The aim is a uniaxial stress of -0.7 GPa for LaLuO3 (C2/m), within 0.1 GPa, and the setting to vary is the strain along [010] under uniaxial stress. Each run is a MACE-MPA-0 calculation in MACE. The runs I have available cover -1.5, -0.75, +0.75 and +1.5 % and nothing in between.

I begin at -1.5 %, which gives -1.3 GPa. Since the value is too low and more stretching needs more tensile stress, I shift to +0.75 %. The result there is 0.7 GPa.

Drawing a straight line through the last two results, I expect the target near -0.82 %. I take the closest available setting, -0.75 %, and get -0.7 GPa. That meets the target -0.7 GPa within the tolerance, and I stop.

The table below lists all the runs I have just described, in the order in which I made them.

| strain (%) | uniaxial stress (GPa) |
|---|---|
| -1.5 | -1.3 |
| 0.75 | 0.7 |
| -0.75 | -0.7 |